We need the biaxial strain in the (001) plane that brings the mean nearest-neighbour distance of CaF2 (fluorite) to 2.377 Å, within 0.002 Å. Runs are made with PBE in VASP. Runs are possible at -1, 0, +1 and +2 % only.

We begin at +2 % and get 2.413 Å.

It is known that stretching a crystal usually moves its atoms apart. The value is too high, so 0 % is the next setting. It gives 2.388 Å.

A straight line through the last two runs reaches the target at about -0.9 %. The nearest available setting is -1 %. It gives 2.377 Å.

The target was 2.377 Å. This result is within the tolerance, so the search stops.